Which of 13 crystals that contain magnesium has a band gap of 7.776 eV, within 0.100 eV? The candidates are calculated one by one with PBE0@PBE in GPAW. The calculations were performed on structures relaxed beforehand with PBEsol. Prior to the search, the mean atomic mass of each candidate is known. These values are given below.

| candidate | structure | mean atomic mass (u) |
|---|---|---|
| Mg2GeSnN4 | Pc | 37.00 |
| Mg5HgTe5S | Cm | 82.68 |
| MgTa2O6 | P4_2/mnm | 53.58 |
| MgZn4CdSe6 | C2 | 72.67 |
| Mg2ZnCdS4 | P3m1 | 44.33 |
| MgGeO3 | C2/m | 28.99 |
| Mg3CdF8 | Cmmm | 28.11 |
| MgCdSe2 | R-3m | 73.66 |
| MgZnCd2Se4 | P222_1 | 78.80 |
| MgZnCd2Te2Se2 | P1 | 90.96 |
| MgZnGe2O4 | P3m1 | 37.37 |
| MgGeO3 | Cm | 28.99 |
| MgZnSe2 | Cm | 61.91 |

Among crystals that contain magnesium, a higher mean atomic mass has mostly gone with a smaller band gap in earlier results, and the search makes use of this. The first crystal calculated is MgZnCd2Se4, with the result 2.863 eV. This is too low, so a crystal with a lower mean atomic mass is taken next: Mg3CdF8, whose mean atomic mass is 28.11 u. It gives 7.837 eV. This identifies the crystal sought, after two runs.